### Selecting from crystals of two elements by Debye temperature

The aim is to find which of 15 crystals of two elements has a Debye temperature of 271 K, to within 10 K. The Debye temperature is calculated for one candidate at a time with PBEsol in VASP 6.6.1.

The candidates and their volume per atom, taken from earlier calculations, are shown below.

| candidate | volume per atom (Å³) |
|---|---|
| ScOs2 (P6_3/mmc) | 16.280 |
| Ru3W (Pmmm) | 13.977 |
| CaO (rock salt) | 13.618 |
| YSb (rock salt) | 28.639 |
| Lu2C (R-3m) | 20.013 |
| Co3Pd (Cu3Au type) | 11.572 |
| Cu2S (antifluorite) | 13.697 |
| Cu2Ru (Immm) | 12.203 |
| CoAg2 (fluorite) | 17.104 |
| YIn (CsCl type) | 25.412 |
| TeO3 (R-3c) | 11.687 |
| ZnIr (CsCl type) | 13.436 |
| NbW2 (cubic Laves) | 17.157 |
| Si5Ge (I-4m2) | 20.449 |
| ThNi2 (cubic Laves) | 15.679 |

For crystals of two elements, previous results suggest that the Debye temperature is mostly lower when the volume per atom is larger, and the candidates are chosen with this in mind. The search starts with Ru3W, which gives 471 K. The value is above the target. The next candidate has a larger volume per atom: Si5Ge, at 20.449 Å³, which gives 551 K. Contrary to the rule of thumb, Si5Ge takes the value further from the target. Evidently the volume per atom is not the only factor. As the result is too high, the search moves to a larger volume per atom, choosing YSb (28.639 Å³). This gives 265 K. That matches the target of 271 K, and the search stops after three runs.